**Adjustment of biaxial strain in the (100) plane to set the strain normal to the plane of Si7Ge (Amm2)**

Problem: find the biaxial strain in the (100) plane at which the strain normal to the plane of Si7Ge (Amm2) reaches 0.40 % within 0.06 %. The strain normal to the plane is calculated with PBEsol in GPAW. The set of permitted settings is restricted to -1, -0.5, +0.5 and +1 %.

The search begins at +0.5 %, where the value obtained is -0.26 %. The current result is too low, and a crystal that is stretched in a plane usually gets thinner across it. The search therefore moves to -0.5 %. Result: 0.26 %. A straight line through the last two runs reaches the target at about -0.77 %. The nearest available setting is -1 %, which gives 0.55 %. Between the neighbouring settings -1 % and -0.5 % the result passes 0.40 %, yet both results lie outside the tolerance. The best available setting is -0.5 %, giving 0.26 %. A linear estimate puts the target at roughly -0.74 %.